## Search over strain along [001] under uniaxial stress for the mean nearest-neighbour distance of NiPt3Si2Ge2 (Pm)

Target: a mean nearest-neighbour distance of 2.4015 Å for NiPt3Si2Ge2 (Pm), within 0.0006 Å. Setting varied: strain along [001] under uniaxial stress. Method: r2SCAN in VASP. Values are available at -2.4, -1.2, 0, +1.2 and +2.4 %. Other settings have no entries.

We start at 0 %. This gives 2.3987 Å. The current value is too low. The next setting is +2.4 %, because stretching a crystal usually moves its atoms apart. The result is 2.4047 Å. A straight line through the last two runs reaches the target at about +1.1 %. The nearest available setting is +1.2 %. It gives 2.4016 Å. This is close enough to 2.4015 Å. The search is complete.